### CrCl3 (single layer): reaching a target ionisation energy by varying the biaxial strain in its plane

Using VASP with HSE06, we search for the biaxial strain in its plane at which the ionisation energy of CrCl3 (single layer) equals 8.467 eV to within 0.006 eV. All structures had first been relaxed with PBEsol, and the calculations were then done on those structures. We are restricted here to a fixed set of settings, namely 0, +1, +2 and +3 %.

Our starting point is 0 %. There the result is 8.386 eV. Since the first run sat at an extreme setting and gave too low a value, only one direction is left to search. The next run used +2 %. It gave 8.468 eV.

That lies close enough to the target of 8.467 eV, and the search is complete after two runs. Between the runs, a value of exactly 8.467 eV would be expected at roughly +1.98 %.